ZrNF (half-Heusler): the strain along [001] under uniaxial stress that gives the wanted uniaxial stress

For ZrNF (half-Heusler), the strain along [001] under uniaxial stress giving a uniaxial stress of 3.978 GPa (within 0.400 GPa) is determined by a series of PBEsol runs in Quantum ESPRESSO 7.5. No settings other than -1, -0.5, +0.5 and +1 % were considered in the runs.

Starting at -1 %, a value of -4.058 GPa is obtained. The result is too low, and more stretching needs more tensile stress. The next setting is therefore +0.5 %, for which 1.989 GPa is obtained. From the last two runs, a straight line suggests about +0.99 %. The closest setting available is +1 %, which yields 3.954 GPa. The target of 3.978 GPa is met within the tolerance, and the search is stopped.

Each run described above is listed in the table, in order of execution.

```
strain (%)  uniaxial stress (GPa)
-1                         -4.058
0.5                         1.989
1                           3.954
```